This report tracks a search: we vary the biaxial strain in the (0001) plane for ZnGeN2 (R-3m) until its band gap reaches 0.62 eV within 0.02 eV, calculating with PBE in FLEUR. The crystal structures come from an earlier relaxation with PBEsol. At present the workflow accepts just the settings -2.4, -1.2, 0, +1.2 and +2.4 %.

Our first run uses 0 % and returns 0.83 eV.

This is too high, and one run does not show which way to go, so we make a second run at -2.4 %. It gives 1.08 eV.

A straight line through the last two runs reaches the target at about +2.0 %. The nearest available setting is +2.4 %, and it gives 0.62 eV.

This is within the tolerance, so the search ends.